This search goes through 11 crystals of space group P3m1 for a minimum optical phonon frequency of 31.13 cm⁻¹, within 3.00 cm⁻¹. PBEsol calculations in VASP 6.6.1 treat one candidate at a time.

Known values of the bulk modulus, from earlier calculations:

```
candidate   bulk modulus (GPa)
AlInB2N4                 215.7
Al3P2N                   102.4
TaVC                     249.9
Hf2TiC2N                 263.2
Al2GaAsN2                123.0
GaAuAsP                   80.8
Sc3Al2InN6               218.5
Al2BiAs                   54.2
ZnCd3TeSe3                51.6
Si5SnC6                  201.4
Mg3CdTeS3                 51.1
```

Earlier results for crystals of space group P3m1 show that those with a higher bulk modulus mostly have a higher minimum optical phonon frequency. This guides the choice of candidate.

Starting with TaVC gives 183.87 cm⁻¹.

Since the value is too high, Mg3CdTeS3 is tried next for its lower bulk modulus of 51.1 GPa. It gives 33.10 cm⁻¹.

This crystal meets the target of 31.13 cm⁻¹, and the search ends after two runs.